The aim is to establish, by r2SCAN calculations in the unnamed code, the pressure at which the maximum zone-centre phonon frequency without LO shift of Ba2SrO3 (Cmcm) equals 475.8 cm⁻¹ to within 2.0 cm⁻¹. Only the settings 0, 1.5, 3, 4.5 and 6 GPa are available for calculation.

We began at 0 GPa, which gives 449.5 cm⁻¹. Starting from an extreme setting produced a value that is too low, so every remaining candidate lies on the opposite side. Running 1.5 GPa next yields 458.6 cm⁻¹. A straight line through the last two runs suggests 4.3 GPa. The nearest setting that can be used is 4.5 GPa, giving 475.1 cm⁻¹. This meets the target of 475.8 cm⁻¹ within tolerance. The search is complete after three runs.